The task is to find which of 13 crystals that contain calcium has a mean nearest-neighbour distance of 1.93 Å, to within 0.04 Å. Calculations with MACE-MPA-0 in MACE 0.3.16 give the mean nearest-neighbour distance of one candidate at a time.

The table below lists the mean atomic mass of each candidate, which is already known.

```
candidate            mean atomic mass (u)
CaMg2Sb2 (P-3m1)                       66
CaO (rock salt)                        28
CaHfAl2O6 (I-42m)                      37
CaMgMn3O8 (Cm)                         27
CaSc2ZrO6 (P2_1/c)                     32
SrCa2Te3 (C2/c)                        92
CaCu2GeTe4 (I-42m)                     94
CaZn2Sb2 (P-3m1)                       83
Ca2TeS (R-3m)                          60
BaCaCu2O4 (Amm2)                       46
CaPt5 (P6/mmm)                        169
CaCu2PbSe4 (P4/mmm)                    86
SrCaTi2O6 (P4/mmm)                     32
```

The search draws on a trend among crystals that contain calcium: in earlier results, those with a higher mean atomic mass mostly show a larger mean nearest-neighbour distance.

The first candidate is SrCaTi2O6, and its mean nearest-neighbour distance is 2.11 Å.

That is too high, so the next candidate has a lower mean atomic mass: CaMgMn3O8, at 27 u. It gives 1.95 Å.

This meets the target of 1.93 Å, so this crystal is the one sought.